I search for the biaxial strain in the (100) plane at which the volume per atom of Nb3V2N5 (Amm2) comes to 9.71 Å³, accepting a deviation of 0.03 Å³. Each run is a PBEsol calculation in VASP. For the calculations, I am limited to -1, 0, +1 and +2 %.

A first run at -1 % yields 9.61 Å³. So far the value is too low. From physics, stretching a crystal usually gives it more volume. I therefore continue with +1 %, and the result is 9.93 Å³. A linear estimate from the last two runs puts the target at about -0.4 %. I use the nearest setting, 0 %, and obtain 9.77 Å³. The results for -1 % and 0 % lie on either side of the target of 9.71 Å³, and there is no setting between them. Neither is within the tolerance. The closer one is 0 %, with 9.77 Å³. By linear interpolation the target corresponds to about -0.4 %.